**A surface energy to order: picking from films with (001) faces**

The goal is a crystal with a surface energy of 0.51 J/m², within 0.09 J/m², from a pool of 10 films with (001) faces. Calculations with PBEsol, run in VASP, check the candidates one by one. The table shows the mean nearest-neighbour distance for every candidate, taken from earlier calculations.

```json
[
  {"candidate": "Y2O3(001)", "crystal structure": "P-42_1c", "film": "8.8 Å", "mean nearest-neighbour distance (Å)": 2.0863},
  {"candidate": "Fe2MoB4(001)", "crystal structure": "Immm", "film": "6.3 Å", "mean nearest-neighbour distance (Å)": 1.9390},
  {"candidate": "HfO2(001)", "crystal structure": "Pbca", "film": "15.1 Å", "mean nearest-neighbour distance (Å)": 2.0502},
  {"candidate": "MgPb(001)", "crystal structure": "Pmma", "film": "16.0 Å", "mean nearest-neighbour distance (Å)": 3.1673},
  {"candidate": "Hf3S4(001)", "crystal structure": "C2/m", "film": "16.9 Å", "mean nearest-neighbour distance (Å)": 2.5079},
  {"candidate": "BaNi2As2(001)", "crystal structure": "C2/m", "film": "11.7 Å", "mean nearest-neighbour distance (Å)": 2.4811},
  {"candidate": "FeB(001)", "crystal structure": "Cmcm", "film": "7.4 Å", "mean nearest-neighbour distance (Å)": 1.9320},
  {"candidate": "LiInSi2O6(001)", "crystal structure": "C2/c", "film": "10.1 Å", "mean nearest-neighbour distance (Å)": 1.6901},
  {"candidate": "LiMgN(001)", "crystal structure": "Pnma", "film": "12.5 Å", "mean nearest-neighbour distance (Å)": 2.0279},
  {"candidate": "CsBr(001)", "crystal structure": "rock salt", "film": "10.8 Å", "mean nearest-neighbour distance (Å)": 3.5699}
]
```

Among films with (001) faces, a larger mean nearest-neighbour distance has mostly gone with a lower surface energy in earlier results, and the search uses this to pick candidates.

1. For LiInSi2O6(001), the first candidate, the result is 1.31 J/m².
2. The result is too high. Aiming lower, we pick a candidate with a larger mean nearest-neighbour distance, namely Y2O3(001) with 2.0863 Å, and obtain 1.31 J/m².
3. The value is above the target, so the next choice is BaNi2As2(001), with a larger mean nearest-neighbour distance of 2.4811 Å, and it gives 0.76 J/m².
4. If the last two results are joined by a straight line, the target falls at a mean nearest-neighbour distance of roughly 2.6606 Å. Of the remaining crystals, Hf3S4(001) (2.5079 Å) is nearest, and it yields 0.55 J/m².

This crystal meets the target, and the search stops here.